The goal is to find the biaxial strain in the (001) plane at which the mean nearest-neighbour distance of Al3CuP2Se2 (P-4m2) comes to 2.377 Å, give or take 0.001 Å. The tool for this is r2SCAN, run in the unnamed plane-wave code. Runs were possible at a fixed set of values, namely -1, 0, +1 and +2 %.

At 0 %, the first calculation yields 2.384 Å.

A known effect guides the next step: stretching a crystal usually moves its atoms apart. The value so far is too high. So the search moves to -1 %. That run gives 2.377 Å. This meets the target closely enough, and the search ends.